For Al4CoNi3 (P4/mmm) I looked for the biaxial strain in the (001) plane that gives a volume per atom of 11.891 Å³, accepting a deviation of up to 0.010 Å³. The calculations were done with PET-OMat-S in UPET. My runs are limited to -1.5, -0.75, 0, +0.75 and +1.5 %.

Starting point: +0.75 %, with a result of 12.002 Å³. It is known that stretching a crystal usually gives it more volume. The value I have is too high, so I stepped to 0 % on the appropriate side and obtained 11.946 Å³. A linear estimate from the last two points puts the target near −0.74 %. I ran the closest setting, −0.75 %, and got 11.897 Å³. The result is within tolerance of the target, so no further runs are needed. Total: three runs.